The question here is which of 8 crystals of space group Cmc2_1 that contain oxygen has a minimum direct gap of 6.5 eV, within 0.1 eV. The minimum direct gap is calculated one candidate at a time with HSE06 in VASP. The crystal structures used here had been relaxed beforehand with a different method, PBEsol.

For every candidate, the mean atomic mass is already available, as shown below.

```
candidate,mean atomic mass (u)
Ge2N2O,37.9
Li2SiO3,15.0
Cu2SiO3,33.9
Ti2N2O,27.9
Hf2N2O,80.2
Al2O3,20.4
Si2N2O,20.0
Mg3Ti2O7,23.4
```

Earlier results for crystals of space group Cmc2_1 that contain oxygen show that those with a higher mean atomic mass mostly have a lower value of the minimum direct gap. This was used to guide the choice of candidates.

Starting with Ti2N2O, the minimum direct gap comes out as 3.4 eV.

The result lies below the target, so Li2SiO3 is tried next, as its mean atomic mass is lower (15.0 u). It gives 7.4 eV.

A linear estimate points to a mean atomic mass of about 17.9 u. Among the remaining crystals, Si2N2O is closest (20.0 u). For it, 6.5 eV is found.

The result is within the tolerance, which means this crystal is the answer, found after three runs.